# The ionisation energy across films that contain gallium and the search for a desired value

To identify, among 11 films that contain gallium, a crystal with an ionisation energy of 6.50 eV to within 0.06 eV, optB88-vdW calculations in CP2K are carried out for one candidate after another. All structures had been relaxed beforehand at the PBEsol level. The table below lists the band gap of each candidate, taken from calculations carried out previously.

| candidate | crystal structure | film | band gap (eV) |
|---|---|---|---|
| LiGaS2(010) | Pna2_1 | 7.9 Å | 2.83 |
| AlGa4As3P2(11-20) | R3m | 5.9 Å | 0.32 |
| Ga3SbAs2(11-20) | P3m1 | 4.1 Å | 1.24 |
| GaBSb2(11-20) | P3m1 | 7.9 Å | 0.47 |
| Ga2PN(11-20) | R3m | 3.5 Å | 2.37 |
| Al3GaIn2N6(10-10) | – | 9 Å, In at the surface | 1.19 |
| GaInS3(11-20) | R3c | 12.7 Å | 1.38 |
| Ga3In2As5(11-20) | R3m | 4.1 Å | 1.51 |
| GaAs(10-10) | wurtzite | 3.5 Å | 1.64 |
| Al3GaB2N6(10-10) | – | 9 Å, B at the surface | 3.35 |
| Al3Ga2B5N10(11-20) | – | 7 Å, Ga at the surface | 2.01 |

For films that contain gallium, previous results indicate that the ionisation energy tends to be higher when the band gap is larger. This tendency informs which candidate is tried. The calculation for GaAs(10-10), the first candidate, yields 5.39 eV. The next candidate, Al3GaB2N6(10-10), has a larger band gap, namely 3.35 eV, since the last result was too low. Its value is 6.50 eV. This crystal therefore meets the requirement, and the search is complete.